### Search over strain along [100] under uniaxial stress for a target volume per atom in Zr2TiSiO8 (Cmmm)

Calculations with rigid-ion Morse in LAMMPS serve to locate the strain along [100] under uniaxial stress at which Zr2TiSiO8 (Cmmm) reaches a volume per atom of 11.01 Å³, within 0.01 Å³. Runs are possible at -3, -2, -1 and 0 % only, so the answer has to be one of these settings.

A first run is made at 0 % and gives 11.05 Å³. With the value too high, the choice of the next setting follows from the fact that stretching a crystal usually gives it more volume. It is −1 %, with a result of 11.01 Å³. This is within the tolerance, and the search ends after two runs.